## Matching a wanted shear modulus within elemental crystals

Target: shear modulus of 153.0 GPa ± 6.0 GPa among 10 elemental crystals. Candidates are calculated one by one with rSCAN in VASP.

The candidates and their volumes per atom, as found in earlier calculations, are as follows.

```
candidate     volume per atom (Å³)
Ta (bcc)                     18.05
Rh (fcc)                     13.74
Ge (diamond)                 23.00
Li (fcc)                     21.07
Au (fcc)                     17.54
W (bcc)                      15.72
Pd (fcc)                     14.90
Ir (fcc)                     14.30
Ag (fcc)                     17.22
Sn (diamond)                 35.48
```

For elemental crystals, earlier results link volume per atom and shear modulus: where the volume per atom is larger, the shear modulus is mostly lower. This sets the order of the search.

The search starts at Li, which gives a shear modulus of 5.4 GPa. The result is too low. Moving to a smaller volume per atom, Rh at 13.74 Å³ gives 163.0 GPa. Drawing a straight line through the last two results gives about 14.21 Å³ for the volume per atom. Of those left, Ir (14.30 Å³) is nearest: 235.0 GPa. The result for Ir moved away from the target, against the rule of thumb. Volume per atom is not all that counts. The search continues. To bring the value down, Ta is chosen for its larger volume per atom (18.05 Å³). Result: 63.2 GPa. From the last two results on a straight line, the target lies at about 16.09 Å³ in volume per atom. The run on W (15.72 Å³) gives 156.7 GPa. This crystal meets the target within the tolerance. The search stops here.